Adjustment of biaxial strain in the (0001) plane to set the volume per atom of ZrSiO4 (P6_3mc)

For ZrSiO4 (P6_3mc), the biaxial strain in the (0001) plane is adjusted until the calculated volume per atom lies within 0.020 Å³ of 24.317 Å³. All runs use SevenNet-0 in SevenNet 0.13.0. Only the settings 0, +1, +2 and +3 % can be computed.

Starting at 0 %, the result is 23.994 Å³.

The current result is too low, and stretching a crystal usually gives it more volume. The search therefore moves to +1 %. Result: 24.159 Å³.

The linear estimate based on the last two runs is +2.0 %. At +2 %, the nearest setting available, the result is 24.317 Å³.

With this result the target of 24.317 Å³ is reached within the tolerance, and the search stops.